Worked example: searching crystals that contain tungsten for a target mean nearest-neighbour distance

Let us find, among 11 crystals that contain tungsten, one whose mean nearest-neighbour distance is 2.753 Å within 0.030 Å. We calculate the candidates one by one with r2SCAN in VASP 6.6.1.

The candidates and their known mean atomic mass are as follows.

| candidate | structure | mean atomic mass (u) |
|---|---|---|
| Ta3Cr3W2N4 | P4mm | 93.5 |
| NbW3Si8 | Immm | 72.4 |
| NbWMo6 | Pmmm | 106.6 |
| WC | wurtzite | 97.9 |
| WMo2N3 | C2/m | 69.6 |
| Nb5Ga2W | P-4m2 | 98.5 |
| Ba2PdWO6 | Fm-3m | 66.1 |
| VW | Cmmm | 117.4 |
| WMoN | I-4m2 | 97.9 |
| RuWO4 | I4_1md | 58.2 |
| WC | rock salt | 97.9 |

Among crystals that contain tungsten, a higher mean atomic mass has mostly gone with a larger mean nearest-neighbour distance in earlier results, which tells us where to look. Starting with WC (wurtzite), we get 1.975 Å. Being below the target, the result points to a higher mean atomic mass. For NbWMo6 (mean atomic mass 106.6 u), the calculation gave 2.737 Å. The result is close enough, so the search can stop here with this crystal.